The search looks for the strain along [111] under uniaxial stress that brings the volume per atom of BeSe (zinc blende) to 16.86 Å³ within 0.02 Å³, using GFN1-xTB calculations in tblite 0.8.0. The available settings are -3.6, -2.4, -1.2 and 0 %. Runs at other settings are not possible.

The first run, at -2.4 %, gives 16.71 Å³. The value is too low, and stretching a crystal usually gives it more volume. The next setting is therefore 0 %, with a result of 17.01 Å³.

A straight line through the last two runs reaches the target at about -1.2 %. The nearest available setting, -1.2 %, gives 16.86 Å³. This is within the tolerance, so the search ends.

For reference, the runs described above are listed below in the order they were carried out.

```
strain (%)	volume per atom (Å³)
-2.4	16.71
0	17.01
-1.2	16.86
```